**Which biaxial strain in the (001) plane gives Al2AsP (P-4m2) the required volume per atom**

The task is to find the biaxial strain in the (001) plane at which the volume per atom of Al2AsP (P-4m2) reaches 21.061 Å³, within 0.050 Å³. GFN1-xTB calculations in tblite provide the answer. The setup permits calculations at -2.4, -1.2, 0, +1.2 and +2.4 % and at no other settings.

We start at 0 % and obtain 21.449 Å³. The current result is too high, and stretching a crystal usually gives it more volume. The search therefore tries -1.2 % next and obtains 21.210 Å³. From the last two runs, a linear estimate gives about -1.9 %. The closest setting is -2.4 %, and it gives 20.955 Å³. No setting meets the tolerance. The target of 21.061 Å³ lies between the results for the neighbouring settings -2.4 % and -1.2 %, but neither result comes close enough. The nearer one is -2.4 %, with 20.955 Å³, and a straight line between the two results reaches the target at about -1.9 %.

For reference, the table lists each run described above in order of execution.

```
strain (%)  volume per atom (Å³)
0                         21.449
-1.2                      21.210
-2.4                      20.955
```